For HfRh3Ir3As4 (Amm2), we look for the biaxial strain in the (100) plane at which the density comes to 12.89 g/cm³ within 0.02 g/cm³. All runs use PBE and are done in GPAW. Runs can be done at -2, -1, 0, +1 and +2 %, but not at any setting in between or beyond.

The search begins at 0 %, with a result of 12.93 g/cm³.

The current result is too high. Given that stretching a crystal usually lowers its density, the setting +2 % is the sensible next step, and it yields 12.77 g/cm³.

Since the results at 0 % and +2 % bracket the target, we try +1 %, which lies between them, and get 12.84 g/cm³.

None of the available settings works. The target of 12.89 g/cm³ falls between the results for the neighbours 0 % and +1 %, and both miss by more than the tolerance. Of the two, 0 % comes closest with 12.93 g/cm³. A straight line between the results suggests about +0.4 %.